**Mo3P (I-42m): the strain along [100] under uniaxial stress that gives a wanted uniaxial stress**

Using MACE and MACE-MPA-0, we sought the strain along [100] under uniaxial stress at which the uniaxial stress of Mo3P (I-42m) comes to 1.0 GPa, with a tolerance of 0.2 GPa. We can run at -1.6, -0.8, +0.8 and +1.6 % and at no other setting.

At +1.6 %, the starting value is 2.2 GPa.

With the value too high and given that more stretching needs more tensile stress, the search continues at +0.8 %: 1.1 GPa.

The target, 1.0 GPa, is met within tolerance, and the search ends.